Sought: a crystal, out of 11 crystals of space group P31m that contain tellurium, whose transverse speed of sound is within 0.040 km/s of 1.772 km/s. Method: PET-OMAD-S. Program: UPET. One candidate per run. Table: mean nearest-neighbour distance of the candidates, from earlier calculations.

```
candidate    mean nearest-neighbour distance (Å)
CdHg5Te6                                  2.8182
Zn6Te5S                                   2.4999
Mg6Te2SeS3                                2.5154
Li2Al3AgTe6                               2.7422
MgZn5Te3S3                                2.4264
Be5CdTe6                                  2.4577
Zn6TeS5                                   2.3432
LiAl3Ag2Te6                               2.7349
ZnHg5Te6                                  2.7426
Cd5HgTe6                                  2.8125
Mg5ZnTe6                                  2.7224
```

Among crystals of space group P31m that contain tellurium, a larger mean nearest-neighbour distance mostly goes with a lower transverse speed of sound, according to earlier results. The choice of the next candidate follows this trend. Cd5HgTe6 is taken first. Result: 1.432 km/s. Below target, so the next choice is LiAl3Ag2Te6, with a smaller mean nearest-neighbour distance of 2.7349 Å. It yields 1.535 km/s. From the last two results, a linear estimate places the target at a mean nearest-neighbour distance of about 2.5563 Å. The candidate nearest to this is Mg6Te2SeS3, with a mean nearest-neighbour distance of 2.5154 Å. It gives 2.006 km/s. This is too high, so a crystal with a larger mean nearest-neighbour distance is next: Mg5ZnTe6, with a mean nearest-neighbour distance of 2.7224 Å. It gives 1.745 km/s. This crystal satisfies the tolerance for the target value 1.772 km/s, which ends the search after four runs.